Our task is to find the pressure that brings the lattice parameter a of NaTaO3 (Pnma) to 5.4675 Å, within 0.0040 Å. Each trial is a calculation with PBEsol, run in VASP 6.6.1. The available settings are limited to 0, 2, 4, 6 and 8 GPa. Other settings cannot be computed.

The search begins at 0 GPa, and this run gives 5.5322 Å. Here the result is too high. Since pressure usually shortens the lattice parameters, we can tell where to look rather than guess. The next run uses 2 GPa, and it yields 5.5070 Å. A linear estimate from the last two runs puts the target at about 5.1 GPa. The closest setting we can use is 6 GPa, and it gives 5.4660 Å. This meets the target of 5.4675 Å within the tolerance. The search took three runs.